Among 13 films with (001) faces that contain oxygen, the task is to find one with an electron affinity of 2.39 eV, within 0.10 eV. The electron affinity is calculated with PBEsol in Quantum ESPRESSO, one candidate at a time.

Previous calculations provide the band gap for all candidates, summarised here.

| candidate | crystal structure | film | band gap (eV) |
|---|---|---|---|
| MgSiO3(001) | C2/m | 22.1 Å | 2.845 |
| MgTa2O6(001) | P4_2/mnm | 9.2 Å | 2.644 |
| BiPO4(001) | Cmcm | 3.6 Å | 3.068 |
| GeO2(001) | P4_12_12 | 10.8 Å | 2.144 |
| TiGeO4(001) | P2_1/c | 7.4 Å | 1.890 |
| Al2SiO5(001) | Cmcm | 4.5 Å | 2.826 |
| ZrHfO4(001) | – | 7 Å, O at the surface | 3.660 |
| Al2Ge2O7(001) | C2/c | 4.6 Å | 3.309 |
| YVO4(001) | I4_1/a | 11.1 Å | 2.774 |
| LiAlO2(001) | P4_12_12 | 14.1 Å | 3.892 |
| MgZr2O5(001) | Cmcm | 15.6 Å | 3.833 |
| La2O3(001) | P-3m1 | 18.1 Å | 3.915 |
| Ti3SO5(001) | – | 14 Å, S at the surface | 1.947 |

For films with (001) faces that contain oxygen, earlier results indicate that the electron affinity is mostly smaller where the band gap is larger. The choice of candidates follows this trend.

A first calculation for MgTa2O6(001) gives an electron affinity of 4.92 eV. That is too high. A candidate with a larger band gap is needed, so LiAlO2(001) (3.892 eV) comes next and gives 2.45 eV. With this result, the search for a crystal near 2.39 eV is complete.